### Tuning Al3InAs4 (P-43m) to a wanted volume per atom by varying the pressure

To find the pressure that brings the volume per atom of Al3InAs4 (P-43m) to 22.479 Å³ (within 0.080 Å³), I ran a series of r2SCAN calculations with the unnamed code. For this one, runs can be done at 0, 1.5, 3 and 6 GPa and nowhere in between.

At 0 GPa the result is 24.135 Å³. The value so far is too high. Since pressure lowers the volume per atom, the next setting to try is 3 GPa, and that gives 23.216 Å³. A linear estimate from the last two runs says about 5.4 GPa. So the next run is at 6 GPa, the nearest available, giving 22.452 Å³. The result is within the tolerance around the target, which ends the search after three runs.